Calculations with r2SCAN, performed in VASP 6.6.1, are used to find the biaxial strain in the (001) plane that brings the minimum direct gap of CdS (rock salt) to 2.005 eV within 0.020 eV. The settings accessible to the calculations are restricted to 0, +1.5, +3 and +4.5 %.

The initial run is performed at 0 % and gives 2.328 eV. A value that was too high was obtained at the extreme setting used first, so that only one side of the range was left to be searched. The calculation with +3 % gave 2.001 eV. This is within the tolerance of the target, 2.005 eV, and the search was ended after two runs. The setting that would give exactly 2.005 eV is estimated by interpolation to be about +2.96 %.